### Adjusting biaxial strain in the (0001) plane to reach a set mean nearest-neighbour distance in La2SO2 (P-3m1)

The question was which biaxial strain in the (0001) plane gave La2SO2 (P-3m1) a mean nearest-neighbour distance of 2.4763 Å, within 0.0030 Å. It was answered with calculations using PBEsol in VASP 6.6.1. Calculations could be carried out only at 0, +1.5, +3 and +4.5 %.

Starting at +1.5 %, the calculated value was 2.4987 Å. Being too high, the first result alone did not indicate which way to move. A second run at 0 % gave 2.5202 Å. Following a straight line through the last two points, the target was expected at about +3.1 %. The next run, at +3 %, gave 2.4774 Å. With the result within the tolerance around the target of 2.4763 Å, the search was complete after three runs.